Calculations with PBE, run in GPAW, were used to find the share of Ge replaced by C that brings the lattice parameter a of SiGe (Ama2) to 3.55 Å, allowing a deviation of 0.06 Å. For this question the available runs cover 0, 25, 50, 75 and 100 % only.

The opening run is made at 75 % and comes out at 3.24 Å. The value lies below the target. With only one point it is unclear in which direction to move, so the next run is at 100 %. It gives 2.93 Å. By a linear estimate from the last two runs, the target should lie near 50 %. Using the closest available setting, 50 %, gives 3.42 Å. A straight line through the last two runs reaches the target at about 37 %. The nearest available setting is 25 %, which gives 3.74 Å. Between the neighbouring settings 25 % and 50 % the result passes the target of 3.55 Å, but neither of them lands within the tolerance. The best available is 50 %, which gives 3.42 Å, and a straight line drawn between the two results meets the target at about 40 %.

All runs from the steps above are collected in the table below, kept in the order in which they were done.

```
share replaced (%)  a (Å)
75                   3.24
100                  2.93
50                   3.42
25                   3.74
```